Search over number of layers for a set minimum direct gap of GeS (Pnma)

At what number of layers does the minimum direct gap of GeS (Pnma) reach 1.575 eV, within 0.020 eV? To be settled by optB86b-vdW calculations in VASP. Before these runs the structures were relaxed with a different method, rVV10. We are restricted to 1, 2, 3 and 4 layers. Any other setting cannot be run.

At 1 layer the result is 1.811 eV. An end setting was used first and its value is too high. Only one side is left to search, and 3 layers comes next, with 1.494 eV. The results at 1 layer and 3 layers fall either side of the target. A run at 2 layers, between them, comes out at 1.562 eV. That meets the target of 1.575 eV within tolerance. No further runs needed.

For reference, the full list of runs, in the sequence they were done:

```
layers  minimum direct gap (eV)
1                         1.811
3                         1.494
2                         1.562
```